We look for the biaxial strain in the (001) plane that brings the band gap of PbTe (rock salt) to 1.130 eV (tolerance 0.004 eV), calculating with r2SCAN in VASP. Only the settings -1.5, 0, +1.5 and +3 % are available for runs.

We start at 0 % and obtain 1.089 eV.

This falls short of the target. A run at +1.5 % is needed to see which way to go, and it yields 1.129 eV.

The result lies within the tolerance, and the search ends after two runs.